The pressure at which the band gap of BaSrTi2O6 (P4/mmm) comes to 1.836 eV, within 0.006 eV, is sought. Calculations were performed with AM05 in Quantum ESPRESSO. All calculations were performed on structures previously relaxed with PBE. No settings other than 0, 3, 6 and 12 GPa were considered in the calculations.

The first run, at 0 GPa, gives 1.776 eV. The extreme setting used first gave too low a value. Consequently, only the settings on one side were left to be tried, and the run with 6 GPa followed, yielding 1.839 eV. This value lies within the tolerance, so the search was concluded after two runs. Interpolation between the runs places the exact value of 1.836 eV at about 5.71 GPa.